For Ge3Sn (P-3m1), the task is to find the thickness of a hydrogen-capped film with (10-10) faces at which the ionisation energy comes to 4.33 eV, give or take 0.03 eV. The runs were done with r2SCAN in GPAW 26.7.0. Keep in mind that we can only run the calculations at 3.6, 7.2, 10.8 and 14.4 Å, so the answer has to be one of those settings.

I started at 3.6 Å, which gives 4.86 eV. Starting at an extreme setting has a useful consequence here: the value was too high, so every remaining candidate lies on the same side. The next run used 7.2 Å and returned 4.54 eV. The value moved toward the target, though not far enough. Going further, to 14.4 Å, gives 4.32 eV. This result is within the tolerance, which ends the search.